## Dependence of the lattice parameter a of CsBr (CsCl type) on pressure

We sought the pressure at which the lattice parameter a of CsBr (CsCl type) reaches 4.0553 Å within 0.0200 Å, using r2SCAN+D3(BJ) calculations in VASP 6.6.1. Calculations are available only at the following settings: 0, 1.5, 3 and 6 GPa.

The first setting, 1.5 GPa, gives a value of 4.1832 Å. It is known that pressure usually shortens the lattice parameters. As the value so far was too high, the search moved to 3 GPa, where the result was 4.1081 Å. The previous change moved the value toward the target without reaching it. Proceeding further, to 6 GPa, yields 3.9996 Å. The search ends without a setting that meets the tolerance. The target of 4.0553 Å falls between the results obtained at 3 GPa and 6 GPa, which are adjacent among the available settings. The nearest value, 4.1081 Å, belongs to 3 GPa. A straight line between the two results would reach the target at about 4.5 GPa.